At what biaxial strain in the (100) plane does the strain normal to the plane of MgSiO3 (C2/m) reach 2.18 % within 0.40 %? Runs with rigid-ion Morse in LAMMPS 22 Jul 2025 settle this. Calculations are available only at -3, -1.5, +1.5 and +3 %, so the answer must be chosen from these settings.

The first run, at +1.5 %, gives −1.81 %.

It is known that a crystal that is stretched in a plane usually gets thinner across it. The present value is too low, so the search moves to −3 % and obtains 4.54 %.

A linear estimate from the last two results puts the target at about −1.3 %, so the run is made at −1.5 %, the closest setting available, and gives 2.08 %.

The result is within the tolerance, which ends the search after three runs.